Which of 11 crystals that contain cobalt has a density of 9.813 g/cm³, within 0.080 g/cm³? The candidates are calculated one by one with MACE-MPA-0 in MACE.

The table below lists the candidates together with their mean atomic masses, which are already known.

| candidate | structure | mean atomic mass (u) |
|---|---|---|
| TaNb2Co8Mo | R3m | 77.85 |
| Co7Cu | P4/mmm | 59.51 |
| TiTaNbCo9 | P4mm | 71.01 |
| Co5AgPd | P2_1/m | 72.71 |
| CoIrSi2 | P2_1 | 76.83 |
| MnFe2Co2Ni7 | P2/m | 57.95 |
| Co2Ni2Cu | R-3m | 59.76 |
| CoCuMo6 | Pm-3 | 87.27 |
| InFeCo2 | P4/mmm | 72.13 |
| CoPt3Si2Ge2 | Pm | 105.70 |
| Co3RuSi2Ge2 | Cm | 59.91 |

Earlier results for crystals that contain cobalt show that those with a higher mean atomic mass mostly have a higher density. This guides the choice of candidates.

The search begins with Co7Cu, which gives 8.952 g/cm³. This is too low, so a crystal with a higher mean atomic mass is taken next: TiTaNbCo9, whose mean atomic mass is 71.01 u. It gives 9.810 g/cm³. Having reached the target after two runs, the search ends with this crystal.